Biaxial strain in the (010) plane as a control on the mean nearest-neighbour distance of SrGePbO4 (P2_12_12_1)

Calculations with PET-MAD-S 1.6 in UPET serve to locate the biaxial strain in the (010) plane at which SrGePbO4 (P2_12_12_1) reaches a mean nearest-neighbour distance of 1.9394 Å, within 0.0006 Å. Runs are possible at 0, +0.75, +1.5 and +2.25 % only, so the answer has to be one of these settings.

A first run is made at 0 % and gives 1.9310 Å. With the value too low, the choice of the next setting follows from the fact that stretching a crystal usually moves its atoms apart. It is +0.75 %, with a result of 1.9350 Å. Linear estimation from the last two runs gives about +1.57 %. At +1.5 %, the closest setting available, the result is 1.9392 Å. This is within the tolerance, and the search ends after three runs.